Finding the shear strain between [010] and [001] at which AlGa5As4P2 (Pmm2) reaches a target mean nearest-neighbour distance

Finding the shear strain between [010] and [001] at which the mean nearest-neighbour distance of AlGa5As4P2 (Pmm2) is 2.440 Å, within 0.001 Å, took several GFN1-xTB calculations in tblite, which I describe below. Runs are possible only at 0, +1.8, +3.6 and +5.4 %, so that is the set of settings to choose from.

I started at 0 % and got 2.453 Å.

Since the starting run sat at the extreme end of the range and its result was already too high, the search could only move the other way. I tried +3.6 % next and got 2.441 Å.

Since this lies within the tolerance, the search was complete after two runs.